For ZnS (zinc blende), we look for the thickness of a film with (110) faces that brings the minimum direct gap to 2.26 eV, allowing a deviation of 0.03 eV, and we do so by running PBEsol calculations in GPAW. In answering this, we are restricted to the settings at which a run can be made, namely 3.8, 7.6, 11.4 and 15.2 Å.

Our first run is made at 11.4 Å and returns 2.35 eV. That lies above the target. With only one run we do not yet know which way to move, so we add a run at 15.2 Å, which yields 2.28 eV. The result therefore lies close enough to the target of 2.26 eV, and we stop after two runs.